Picking a crystal from crystals that contain phosphorus by its shear modulus

The question is which of 11 crystals that contain phosphorus has a shear modulus of 22.94 GPa, within 0.80 GPa. I calculated candidates one at a time using MACE-MPA-0+D3(BJ) in MACE.

Earlier calculations already give the mean nearest-neighbour distance for all candidates. Here they are:

```
candidate	structure	mean nearest-neighbour distance (Å)
Al8AsP7	Cm	2.359
Al3Ga2InAs4P2	P1	2.408
NaSrIn3P4	P-43m	2.639
CaMgPI	R3m	2.783
Al2B3PN4	Imm2	1.732
Al3AsP2O12	C2	1.619
GaIn5As5P	Pm	2.559
Al6Sb4AsP	C222	2.524
AlInBAs2P	C222_1	2.293
Ga5InP6	Cm	2.374
Ga3AsP2	I-4m2	2.382
```

I chose the next candidate using a trend from earlier results for crystals that contain phosphorus: where the mean nearest-neighbour distance is larger, the shear modulus is mostly lower. First candidate: Al3Ga2InAs4P2, with 36.80 GPa. Too high. I moved to NaSrIn3P4, whose mean nearest-neighbour distance is larger at 2.639 Å, and got 10.67 GPa. A straight line through the last two results puts the target at a mean nearest-neighbour distance of about 2.531 Å. The nearest candidate left is Al6Sb4AsP (2.524 Å), and it gives 28.23 GPa. By a straight line through the two latest results, the target lies near a mean nearest-neighbour distance of 2.559 Å. So next is GaIn5As5P, at 2.559 Å: 22.60 GPa. That is close enough to 22.94 GPa, so the search ends with this crystal.